The aim was to find the biaxial strain in the (110) plane at which the volume per atom of GaRu (CsCl type) reached 13.617 Å³, within 0.020 Å³. Each run was a PET-MAD-S 1.6 calculation in UPET. The settings open to the runs were limited to -1, 0, +1 and +2 %.

The search began at 0 %, which gave 13.477 Å³. At this point the result was too low. It is known that stretching a crystal usually gives it more volume, so the search moved to +1 %. This gave 13.624 Å³.

The result matched the target of 13.617 Å³ within the tolerance, and no further runs were made. By interpolation between the runs, the value would be exactly 13.617 Å³ at about +0.95 %.